## Searching crystals of three elements for a target minimum direct gap

Which of 10 crystals of three elements has a minimum direct gap of 1.701 eV, within 0.200 eV? The minimum direct gap is determined for one candidate at a time with VASP 6.6.1 using AM05. The structures had been optimised beforehand with PBEsol, a different method from that of the present calculations. For all candidates the mean atomic mass is available in advance, as the following table shows.

| candidate | mean atomic mass (u) |
|---|---|
| Ru2SiGe (P2_1) | 76 |
| Ge3Te2S (Cm) | 84 |
| ZrHf3O8 (Amm2) | 63 |
| SrHfS3 (P4mm) | 72 |
| Be2CdTe3 (C222) | 86 |
| ZrSiO4 (I4_1/a) | 31 |
| Pb7Se3S4 (R-3m) | 130 |
| HfSnO4 (I4_1/a) | 60 |
| LuTlTe2 (I4/mcm) | 159 |
| Zn4PbS5 (R3m) | 63 |

For crystals of three elements, earlier results show that the mean atomic mass and the minimum direct gap mostly move in opposite directions, with a higher mean atomic mass usually coinciding with a smaller minimum direct gap, and the search made use of this.

1. The search starts with Pb7Se3S4, for which the calculation gives 0.242 eV.
2. As the result falls short of the target, the search turns to a crystal with a lower mean atomic mass, namely Be2CdTe3 (86 u), and obtains 1.580 eV.

This value matches the target of 1.701 eV within the tolerance, so this crystal is the one sought.